Among 14 films with (001) faces that contain oxygen, the aim is an electron affinity of 2.72 eV (tolerance 0.10 eV). Candidates are calculated one by one using HSEsol in VASP. Before the calculations, each crystal structure was relaxed with PBEsol. Earlier calculations give the band gap of each candidate:

| candidate | crystal structure | film | band gap (eV) |
|---|---|---|---|
| SnSO(001) | P2_13 | 5.7 Å | 1.4 |
| TaInO4(001) | P2/c | 5.2 Å | 4.4 |
| HfO2(001) | P2_1/c | 10.3 Å | 5.3 |
| TiGe2O6(001) | C2 | 5.8 Å | 4.1 |
| HfGeO4(001) | P2/c | 9.9 Å | 4.3 |
| AlGaCu2O4(001) | Pnnm | 4.4 Å | 2.3 |
| TaAlSeO3(001) | – | 10 Å, Se at the surface | 1.9 |
| Mg4Sb2O(001) | I4/mmm | 21.6 Å | 0.3 |
| TaAlO4(001) | – | 10 Å, O at the surface | 4.5 |
| ZnO(001) | rock salt | 4.3 Å | 2.4 |
| SnO2(001) | rutile | 8.0 Å | 2.1 |
| TiO2(001) | P4_2/mnm | 7.4 Å | 3.0 |
| Sr2TiO4(001) | I4/mmm | 12.5 Å | 3.5 |
| MgHfTiO5(001) | C2/m | 10.1 Å | 3.3 |

Guided by earlier results for films with (001) faces that contain oxygen, in which the electron affinity is mostly smaller where the band gap is larger, the search proceeds accordingly. For AlGaCu2O4(001), the first candidate, the electron affinity comes out as 3.32 eV. Too high: the next candidate needs a larger band gap. TiO2(001), at 3.0 eV, yields 3.71 eV. The rule of thumb fails for TiO2(001), whose result moved away from the target. The band gap alone does not decide the outcome. Since the value lies above the target, we choose HfGeO4(001), a crystal with a larger band gap (4.3 eV). It returns 2.66 eV. This crystal meets the target of 2.72 eV within the tolerance, so the search stops here.